Screening crystals that contain samarium by net spin moment per atom

Which of 13 crystals that contain samarium has a net spin moment per atom of 1.848 μB, within 0.090 μB? The net spin moment per atom is calculated for one candidate at a time with PBE in VASP 6.6.1. The mean nearest-neighbour distance of each candidate is known from earlier calculations. The table lists it.

```
candidate,structure,mean nearest-neighbour distance (Å)
SmCd,CsCl type,3.38
SmO,rock salt,2.52
SmCuBiO4,I4mm,2.17
SmLuIn2,Heusler,3.29
SmB5P,P4mm,1.86
SmYCuO4,I4mm,2.13
NaSmS2,P4/mmm,2.79
SmH3O3,P6_3/m,1.19
Sm3InN,Pm-3m,2.71
SmPtSi3,I4mm,2.56
SmGa3Au,I-4m2,2.71
Sm2TiAlO6,R-3,2.03
Sm2TiAlO6,P4/mmm,2.06
```

Among crystals that contain samarium, those with a larger mean nearest-neighbour distance mostly have a larger net spin moment per atom. Earlier results show this. The search uses it. The search starts with Sm2TiAlO6 (P4/mmm), whose net spin moment per atom is 1.098 μB. Since this falls short of the target, the search moves to a larger mean nearest-neighbour distance. SmPtSi3 has 2.56 Å and gives 1.124 μB. That is too low. The next candidate has a larger mean nearest-neighbour distance. It is SmLuIn2, at 3.29 Å, and it gives 1.498 μB. The value is too low. So the next pick is SmCd, whose mean nearest-neighbour distance is larger, at 3.38 Å. It gives 2.999 μB. After four runs, the search stops here. The wanted crystal should have a mean nearest-neighbour distance from 3.29 Å to 3.38 Å. This follows from the results so far and the search rule. No remaining candidate lies in that window. The closest result was for SmLuIn2, with 1.498 μB.